# Screening crystals of three elements for a target formation energy

We are looking for a crystal among 12 crystals of three elements whose formation energy is -0.525 eV/atom, to within 0.100 eV/atom. Each candidate is calculated with MACE-MPA-0+D3(BJ) in MACE, one after the other.

Earlier calculations already give the volume per atom for every candidate. These values are collected here.

```json
[
  {"candidate": "Si2SnC3", "structure": "P3m1", "volume per atom (Å³)": 12.147},
  {"candidate": "Al4GaP5", "structure": "Imm2", "volume per atom (Å³)": 20.172},
  {"candidate": "Hf4Se3S5", "structure": "Cm", "volume per atom (Å³)": 22.434},
  {"candidate": "BiSbI6", "structure": "R3", "volume per atom (Å³)": 40.830},
  {"candidate": "Mg3Be2O5", "structure": "Imm2", "volume per atom (Å³)": 9.629},
  {"candidate": "ZrTiO4", "structure": "P2_1/c", "volume per atom (Å³)": 11.734},
  {"candidate": "Na3GaO3", "structure": "C2/m", "volume per atom (Å³)": 13.544},
  {"candidate": "TiGeO4", "structure": "Cmmm", "volume per atom (Å³)": 10.016},
  {"candidate": "LuYO3", "structure": "C2/m", "volume per atom (Å³)": 13.028},
  {"candidate": "Zn5Te3Se2", "structure": "Cm", "volume per atom (Å³)": 26.075},
  {"candidate": "Ge3SnO7", "structure": "C2", "volume per atom (Å³)": 12.354},
  {"candidate": "WMoS4", "structure": "Cm", "volume per atom (Å³)": 17.610}
]
```

Within crystals of three elements, earlier results link a larger volume per atom to a higher formation energy in most cases. This relation shapes the choice of candidates.

1. A first run for LuYO3 yields -3.805 eV/atom.
2. That is too low, so the next candidate should have a larger volume per atom. We chose Zn5Te3Se2, whose volume per atom is 26.075 Å³, and it gives -0.491 eV/atom.

This crystal meets the target within the tolerance, so no further candidates were needed after two runs.